### A search over the pressure for a chosen band gap of TiWO5 (I4mm)

The question here is which pressure brings the band gap of TiWO5 (I4mm) to 1.09 eV within 0.02 eV, and we address it with r2SCAN+rVV10 in VASP 6.6.1. All structures had previously been relaxed with PBE, a different method from the one used for the properties. Runs were possible at 0, 5, 10 and 20 GPa and at no other settings, which limits the question to these points.

We begin at 0 GPa, which yields 0.98 eV. With the first run at a limit of the range and its value too low, the search could move in one direction only. It turned next to 5 GPa, and the result was 1.08 eV. This lies within the tolerance, so the search ends here.